For AlP (zinc blende) we seek the thickness of a film with (110) faces that brings its minimum direct gap to 1.60 eV, allowing a tolerance of 0.05 eV. The calculations are run with PBE in GPAW. The calculations can be carried out only at the following settings: 5.8, 9.7, 13.6 and 17.5 Å.

Starting at 5.8 Å, the result is 0.58 eV. With the first run made at a limit of the range and its value too low, settings on only one side are left for consideration. 9.7 Å is selected next. The result is 1.32 eV.

Not far enough yet, although the direction is right. A run further on, at 17.5 Å, returns 1.57 eV. The value is now close enough to 1.60 eV, and no further runs are needed.

Collecting the runs together in the order in which they were made gives the following table.

```
thickness (Å)  minimum direct gap (eV)
5.8                               0.58
9.7                               1.32
17.5                              1.57
```